Here the question is which of 10 films with (010) faces gives an ionisation energy of 7.36 eV. A deviation of 0.10 eV is allowed. The ionisation energy is calculated candidate by candidate, using rev-vdW-DF2 in CP2K. The structures came from an earlier relaxation. That relaxation used PBE. The table below shows the band gap for each candidate. These values come from earlier calculations.

| candidate | crystal structure | film | band gap (eV) |
|---|---|---|---|
| ZrHfSO3(010) | – | 10 Å, S at the surface | 2.350 |
| ZrHfO4(010) | – | 10 Å, O at the surface | 3.314 |
| Rb2NiTe2(010) | Immm | 8.2 Å | 0.544 |
| ZrHfSeO3(010) | – | 10 Å, Se at the surface | 1.906 |
| AlIn2AsP2(010) | Imm2 | 12.4 Å | 1.124 |
| LiSbSe2(010) | P2_1/m | 17.2 Å | 0.323 |
| Ge3TeSeS(010) | Cm | 8.0 Å | 0.766 |
| Sc4InN5(010) | Immm | 4.6 Å | 1.061 |
| Ga2InN3(010) | Imm2 | 20.0 Å | 0.652 |
| Ga5AsP4(010) | Cm | 7.9 Å | 1.208 |

For films with (010) faces, earlier results link two properties. When the band gap is larger, the ionisation energy is mostly higher. The search follows this trend. The first candidate is Ga2InN3(010). Its ionisation energy comes out at 6.06 eV. The value is too low. The next crystal, ZrHfSeO3(010), has a larger band gap: 1.906 eV. It gives 6.66 eV. This lies below the target. A larger band gap should help. ZrHfSO3(010) is taken next, with a band gap of 2.350 eV. The result is 7.24 eV. That is too low. So the next crystal should have a larger band gap. The choice is ZrHfO4(010), with a band gap of 3.314 eV. It gives 7.31 eV. This crystal meets the target of 7.36 eV. The search is complete.